## Screening of crystals that contain tin for a prescribed formation energy

Sought is the crystal among 13 crystals that contain tin with a formation energy of −2.2986 eV/atom, within 0.0800 eV/atom. The formation energy is calculated one candidate at a time with PBE in the unnamed code. From previous calculations, the volume per atom is available for each candidate. These values are given below.

```
candidate             volume per atom (Å³)
PtSn2 (P31m)                          23.5
Cu3Sn2Bi3 (P4mm)                      23.1
ZnCdGeSnO6 (R3)                       12.7
HgSnPb4Te6 (P-3m1)                    33.9
SrSn2PbO6 (P4mm)                      14.0
Mg2SiSnO6 (R3)                        10.3
PdPtSnBi (P3m1)                       22.1
Cu2SnO4 (spinel)                      11.8
SnTeO5 (Pnma)                         18.6
BaSr2MgSn2O8 (P-3m1)                  15.9
HfSn3S8 (I-42m)                       22.2
NiSnBi2O6 (Cm)                        14.3
Rb2Sn2O3 (R-3m)                       24.6
```

Earlier results for crystals that contain tin show that those with a larger volume per atom mostly have a higher formation energy. This is used to guide the choice of candidates.

The first candidate is PdPtSnBi, with a formation energy of −0.3965 eV/atom. Too high. A smaller volume per atom is chosen next, that of Mg2SiSnO6 (10.3 Å³), which yields −2.3351 eV/atom. This matches −2.2986 eV/atom within the tolerance, so the search is concluded with this crystal.